The goal is a defect formation energy of 0.45 eV, within 0.10 eV, and the candidates are 12 point defects in crystals that contain arsenic. Calculations with PBEsol in GPAW are done for one candidate at a time.

Previous calculations provide the outward shift of the neighbours for all candidates, summarised here.

```json
[
  {"candidate": "AlInAs2", "crystal structure": "P-4m2", "defect": "As vacancy, cell of 31 atoms", "mean outward shift of neighbours (Å)": -0.21},
  {"candidate": "Al2AsP", "crystal structure": "P3m1", "defect": "As vacancy, cell of 35 atoms", "mean outward shift of neighbours (Å)": -0.17},
  {"candidate": "ScAl2As3", "crystal structure": "P-6m2", "defect": "Sc vacancy, cell of 23 atoms", "mean outward shift of neighbours (Å)": 0.02},
  {"candidate": "AlGa4InAs6", "crystal structure": "P3m1", "defect": "Al-on-As antisite (site 3 of 6), cell of 36 atoms", "mean outward shift of neighbours (Å)": 0.02},
  {"candidate": "Al3Ga2As5", "crystal structure": "R3m", "defect": "Al-on-Ga antisite (site 1 of 2), cell of 30 atoms", "mean outward shift of neighbours (Å)": -0.01},
  {"candidate": "Al4As3P", "crystal structure": "Amm2", "defect": "As vacancy (site 2 of 2), cell of 31 atoms", "mean outward shift of neighbours (Å)": -0.29},
  {"candidate": "Al2Ga3In2As7", "crystal structure": "Cm", "defect": "In-on-Al antisite (site 2 of 2), cell of 28 atoms", "mean outward shift of neighbours (Å)": 0.13},
  {"candidate": "Li4GaAu2As", "crystal structure": "R3m", "defect": "Au-on-Li antisite (next to 3 As, 4 Au, 3 Ga and 4 Li), cell of 32 atoms", "mean outward shift of neighbours (Å)": 0.02},
  {"candidate": "Nb2AsP", "crystal structure": "Cm", "defect": "Nb vacancy (site 4 of 4), cell of 23 atoms", "mean outward shift of neighbours (Å)": -0.05},
  {"candidate": "Al2In2As3P", "crystal structure": "R3m", "defect": "P-on-Al antisite (next to 1 As and 3 P), cell of 32 atoms", "mean outward shift of neighbours (Å)": 0.00},
  {"candidate": "NaMnAs", "crystal structure": "P4/nmm", "defect": "Na vacancy, cell of 23 atoms", "mean outward shift of neighbours (Å)": -0.03},
  {"candidate": "Al2GaAs3", "crystal structure": "Imm2", "defect": "As vacancy (next to 2 Al and 2 Ga), cell of 29 atoms", "mean outward shift of neighbours (Å)": -0.27}
]
```

In earlier results for point defects in crystals that contain arsenic, the outward shift of the neighbours and the defect formation energy mostly move in opposite directions, so that a larger outward shift of the neighbours tends to mean a lower defect formation energy. The candidates are picked with this in mind.

We start with the Nb vacancy in Nb2AsP, which gives 4.18 eV.

Since the value is too high, the next choice is the In-on-Al antisite in Al2Ga3In2As7, with a larger outward shift of the neighbours of 0.13 Å. The result is 0.50 eV.

This crystal meets the requirement, and the search ends here.